There are 8 crystals of two elements to choose from, and the target is a maximum zone-centre phonon frequency without LO shift of 669 cm⁻¹, within 20 cm⁻¹. Each candidate gets its own PBE calculation in Quantum ESPRESSO 7.5.

The table below lists the bulk modulus of each candidate, taken from earlier calculations.

| candidate | bulk modulus (GPa) |
|---|---|
| HgF2 (fluorite) | 85.8 |
| HfO2 (P4_2/mnm) | 211.0 |
| SiC (zinc blende) | 212.7 |
| CaO (rock salt) | 105.9 |
| SnC (rock salt) | 133.9 |
| TlCl (zinc blende) | 12.8 |
| HgS (wurtzite) | 50.0 |
| VZn3 (Cu3Au type) | 119.9 |

Among crystals of two elements, a higher bulk modulus has mostly gone together with a higher maximum zone-centre phonon frequency without LO shift in earlier results, and that pattern guides the search.

The first candidate is SnC, and its maximum zone-centre phonon frequency without LO shift comes out as 233 cm⁻¹.

To bring the value up, a crystal with a higher bulk modulus is chosen: SiC, at 212.7 GPa. It gives 776 cm⁻¹.

A linear estimate aims at a bulk modulus of about 197.2 GPa, and HfO2, at 211.0 GPa, is the nearest candidate remaining. It gives 770 cm⁻¹.

In the end, no crystal turned up. Between 133.9 GPa and 211.0 GPa is where the bulk modulus of the sought crystal ought to fall, according to both the rule behind the search and the values obtained so far, but every candidate not yet tried lies outside that band. The best near miss was HfO2, at 770 cm⁻¹.